## Determination of the strain along [11-20] under uniaxial stress that yields a prescribed volume per atom in Sc3AlN4 (R-3m)

A sequence of runs with LDA in CP2K 2026.2 is carried out to identify the strain along [11-20] under uniaxial stress at which the volume per atom of Sc3AlN4 (R-3m) equals 10.13 Å³ within 0.01 Å³. The settings considered here are restricted to -1.5, -1, -0.5 and 0 %.

The first run, at 0 %, yields 10.18 Å³. It is known that stretching a crystal usually gives it more volume. With the current value too high, the calculation was therefore repeated at -1 %, which yielded 10.12 Å³. The result is therefore sufficiently close to the target of 10.13 Å³, and no further runs were needed. Exactly 10.13 Å³ is estimated, by interpolation between the runs, to lie at about -0.833 %.